Selecting one of the crystals that contain tin by its band gap

The search covers 11 crystals that contain tin. Target: a band gap of 4.262 eV, within 0.100 eV. Each run is one r2SCAN+D3(BJ) calculation in the unnamed plane-wave code for one candidate. The structures used here come from an earlier relaxation with r2SCAN.

Known in advance: the mean atomic mass of each candidate. Here it is:

```
candidate,structure,mean atomic mass (u)
CaCuAuSn2,P1,107.60
Cd2Sn2AsP3,C2,78.76
Si2GeSnO8,P1,31.29
Si3SnO8,C2,27.58
Ge3SnO8,C2,38.72
Al2Ga2SnO8,C2/m,33.85
SnO2,rutile,50.24
MgSnO3,R-3,38.20
CsSnBr3,Pnma,98.27
GeSnO4,I4_1md,42.56
SiGe2SnO8,C2,35.00
```

Among crystals that contain tin, earlier results link mean atomic mass and band gap: those with a higher mean atomic mass mostly have a smaller band gap. This helps us pick.

The first candidate is CaCuAuSn2. Its band gap comes out at 0.000 eV. Too low. We move to a lower mean atomic mass and pick Si2GeSnO8, whose mean atomic mass is 31.29 u. This gives 3.919 eV. Since the result is too low, we choose a crystal with a lower mean atomic mass. This is Si3SnO8, at 27.58 u. Its result is 4.269 eV. This crystal meets the target of 4.262 eV. The search ends after three runs.